This section searches for the biaxial strain in the (11-20) plane that gives CdS (wurtzite) a density of 4.73 g/cm³, within 0.01 g/cm³, using PBEsol in CP2K 2026.2. The available settings are -2.4, -1.2, 0, +1.2 and +2.4 %. Calculations at any other setting cannot be requested.

Our first setting is 0 %. The result is 4.78 g/cm³. The current value is too high. Since stretching a crystal usually lowers its density, the next setting has to lie on the side that corrects this, which is +2.4 %. It gives 4.68 g/cm³.

Fitting a straight line to the last two runs places the target at about +1.2 %. We take +1.2 %, the nearest available setting, which yields 4.73 g/cm³. The result is within the tolerance, which ends the search.

The following table gives each run from the steps above, in the order in which they were made.

```
strain (%)  density (g/cm³)
0                      4.78
2.4                    4.68
1.2                    4.73
```